The task was to find the biaxial strain in the (0001) plane that brought the band gap of YAlO3 (R32) to 4.96 eV, within 0.04 eV. Each run was an r2SCAN calculation done in VASP 6.6.1. We restricted ourselves to -2, -1, 0, +1 and +2 %, because no calculations could be carried out at any other setting.

Our first run was at 0 %. It gave 4.84 eV. The result was too low. With only one point we could not know which way to go, so a second run at +2 % followed. It gave 4.45 eV.

From the last two points, a straight line gave about -0.6 % for the target. The nearest available setting was -1 %. It gave 5.04 eV. Neither -1 % nor 0 % gave a result within the tolerance, although the target of 4.96 eV fell between them, and no setting lay between these two. The best we could do was -1 %, at 5.04 eV. Drawing a straight line between the two results, we estimated that the target would be reached at about -0.6 %.